# Finding the biaxial strain in its plane at which WTeSe (single layer) reaches a given maximum zone-centre phonon frequency without LO shift

At what biaxial strain in its plane does the maximum zone-centre phonon frequency without LO shift of WTeSe (single layer) reach 271.6 cm⁻¹, to within 0.7 cm⁻¹? We answer this with calculations using PET-OMat-S in UPET. Only the settings 0, +1, +2 and +3 % are open to calculation, so the search proceeds over this list alone.

Starting at +2 %, we find 267.3 cm⁻¹. This is too low, and a single run does not tell us which way to go, so we make a second run at +1 %. It gives 272.0 cm⁻¹. At +1 % we obtain 272.0 cm⁻¹, within the tolerance of the target, and the search is complete after two runs. Interpolation between the calculated points puts the setting for exactly 271.6 cm⁻¹ at roughly +1.09 %.